On the choice of biaxial strain in the (0001) plane that gives AlSb (wurtzite) a desired volume per atom

This section follows a search for the biaxial strain in the (0001) plane that gives AlSb (wurtzite) a volume per atom of 31.17 Å³, within 0.06 Å³, the volume per atom being calculated with PBE in GPAW. The calculations, however, can be carried out only at the settings 0, +0.8, +1.6 and +2.4 %, and the answer must therefore be sought among these values.

A first calculation at 0 % yields 30.04 Å³. It is known that stretching a crystal usually gives it more volume. With the current value too low, this fixes the side on which the search must continue, and the run with +0.8 % returned 30.42 Å³. Taking the last two results as lying on a straight line gives an estimate of about +2.38 % for the target. The closest setting available is +2.4 %, where the calculation gives 31.19 Å³. The result falls within the tolerance of the target, and the search is complete after three runs.